# Determination of the strain along [0001] under uniaxial stress that gives Na2Ni3Pd3Ge4 (P6/mmm) a specified transverse strain

To establish the strain along [0001] under uniaxial stress that gives Na2Ni3Pd3Ge4 (P6/mmm) a transverse strain of -0.425 %, within 0.050 %, a series of PBE calculations is run in VASP. Calculations are available only at -1, -0.5, +0.5 and +1 %.

At +0.5 %, the starting point, the calculation gives -0.221 %. A crystal that is stretched in one direction usually shrinks across it, as is known. As the value so far is too high, the search continues with +1 %, which produces -0.436 %. The value is thus close enough to the target of -0.425 %, and the search concludes. Interpolated between the calculated points, exactly -0.425 % would be attained at about +0.974 %.